# Finding the strain along [010] under uniaxial stress that gives Si3Ge13 (Cm) a set mean nearest-neighbour distance

At which strain along [010] under uniaxial stress does Si3Ge13 (Cm) reach a mean nearest-neighbour distance of 2.454 Å, within 0.001 Å? PBE calculations in GPAW answer this. Runs can be made at -1.5, -1, -0.5 and 0 % only.

The run at 0 % comes out at 2.459 Å. The current value is too high. As stretching a crystal usually moves its atoms apart, -1 % is the setting to try next. It gives 2.454 Å. This meets the target: -1 % gives 2.454 Å, after two runs.